# Finding a crystal with a given surface energy among films with (100) faces

The question was which of 13 films with (100) faces had a surface energy of 0.490 J/m², within 0.040 J/m². We calculated the surface energy one candidate at a time, with PET-OMat-S+D3(BJ) in UPET 0.3.1. Earlier calculations had already given us the mean nearest-neighbour distance of all the candidates. They are listed here.

| candidate | crystal structure | film | mean nearest-neighbour distance (Å) |
|---|---|---|---|
| Ga3SbAs2(100) | I-4m2 | 4.2 Å | 2.46 |
| SnO2(100) | rutile | 12.0 Å | 2.06 |
| HgCdTe2(100) | Pmn2_1 | 6.9 Å | 2.80 |
| Al5P4N(100) | Imm2 | 7.5 Å | 2.14 |
| AlIn4As5(100) | I-4m2 | 8.5 Å | 2.59 |
| K4NaCl5(100) | C2/m | 12.8 Å | 2.95 |
| Na3VO4(100) | I-42m | 12.5 Å | 1.93 |
| TiO2(100) | Pbcn | 4.6 Å | 1.80 |
| TiBrCl(100) | P4/nmm | 11.5 Å | 2.59 |
| K2NiAs2(100) | Cmcm | 12.8 Å | 2.72 |
| Sc3In2N5(100) | C2/m | 18.6 Å | 2.17 |
| Ga6Sb2AsP3(100) | C2 | 12.3 Å | 2.42 |
| Sr2TiSnO6(100) | I4/m | 8.4 Å | 2.05 |

We relied on a trend from earlier results for films with (100) faces: a larger mean nearest-neighbour distance mostly came with a lower surface energy. First up was Sc3In2N5(100). Its surface energy was 3.144 J/m². Since the result was above the target, we moved to a larger mean nearest-neighbour distance and took K4NaCl5(100) (2.95 Å), which gave 0.473 J/m². So this crystal was the one, and the search ended.